Which of 10 crystals that contain nitrogen has an estimated Vickers hardness of 16.4 GPa within 0.7 GPa? To answer this, the estimated Vickers hardness was calculated candidate by candidate using PET-MAD-S 1.6 in UPET. The volume per atom of each candidate, taken from earlier calculations, is listed below.

| candidate | volume per atom (Å³) |
|---|---|
| Al4Ga2In2As5N3 (Pm) | 18.66 |
| In4P3N (P-43m) | 22.78 |
| Si3Ge3N8 (C2) | 10.34 |
| In6Sb2As2PN (Cm) | 27.21 |
| Al2GaIn3N6 (Cm) | 12.92 |
| Al3Ga3PN5 (P3m1) | 12.10 |
| AlBN2 (P-4m2) | 8.04 |
| Al4GaInN6 (Pm) | 11.38 |
| In4As2PN (R3m) | 24.22 |
| In4Sb2PN (R3m) | 27.13 |

Earlier results for crystals that contain nitrogen show that those with a larger volume per atom mostly have a lower estimated Vickers hardness. This trend guided the choice of candidates. The search starts with Al4Ga2In2As5N3, which gives 7.1 GPa. To raise the result, a candidate with a smaller volume per atom was selected: Al4GaInN6, with 11.38 Å³. It gives 16.7 GPa. With this result within the tolerance, the search is complete. It required two runs.